The aim here is to find the biaxial strain in the (100) plane at which Mg2Cd3HgTe6 (Cm) has a minimum direct gap of 0.685 eV, give or take 0.008 eV. Each run uses PBE in VASP 6.6.1. The available settings are limited to 0, +1, +2 and +3 %.

We start at +3 %, which gives 0.616 eV. Run one used an extreme setting, and its value was too low. That leaves settings on one side only, and +1 % comes next, giving 0.747 eV. Drawing a straight line through the last two results puts the target near +1.9 %. We run the nearest available setting, +2 %, and get 0.681 eV. This result is within tolerance, and the search is done.

The table below lists every run described above, in the order in which it was made.

```
strain (%)	minimum direct gap (eV)
3	0.616
1	0.747
2	0.681
```